### Protocol: finding a chosen maximum zone-centre phonon frequency without LO shift within a set of crystals of space group R-3 that contain oxygen

This experiment searches 11 crystals of space group R-3 that contain oxygen for a maximum zone-centre phonon frequency without LO shift of 689.0 cm⁻¹, allowing 5.0 cm⁻¹ either way. Each candidate is calculated separately with SevenNet-l3i5, using SevenNet.

The following values of bulk modulus come from earlier calculations on the candidates.

```json
[
  {"candidate": "CaSnBi2O6", "bulk modulus (GPa)": 72.68},
  {"candidate": "ScAl3O6", "bulk modulus (GPa)": 175.82},
  {"candidate": "La2ZrPbO6", "bulk modulus (GPa)": 87.07},
  {"candidate": "La2HfPbO6", "bulk modulus (GPa)": 94.13},
  {"candidate": "Li16Sb2N8O", "bulk modulus (GPa)": 83.28},
  {"candidate": "Y2ScAlO6", "bulk modulus (GPa)": 140.74},
  {"candidate": "MgRuO3", "bulk modulus (GPa)": 153.63},
  {"candidate": "Na2Pb6BiSbO12", "bulk modulus (GPa)": 66.63},
  {"candidate": "Na2TaSbO6", "bulk modulus (GPa)": 141.28},
  {"candidate": "La2TiPbO6", "bulk modulus (GPa)": 86.87},
  {"candidate": "Ti2SnPbO6", "bulk modulus (GPa)": 78.75}
]
```

The choice of candidates is guided by a trend seen in earlier results for crystals of space group R-3 that contain oxygen: where the bulk modulus is higher, the maximum zone-centre phonon frequency without LO shift is mostly higher as well.

1. We start with Ti2SnPbO6. Its maximum zone-centre phonon frequency without LO shift comes out as 615.6 cm⁻¹.
2. The value is too low, so the search turns to a higher bulk modulus: La2HfPbO6, at 94.13 GPa, gives 623.4 cm⁻¹.
3. The value is too low. We move to a higher bulk modulus and take Y2ScAlO6 (140.74 GPa), which gives 687.7 cm⁻¹.

That is within the tolerance, so this is the crystal the search was meant to find.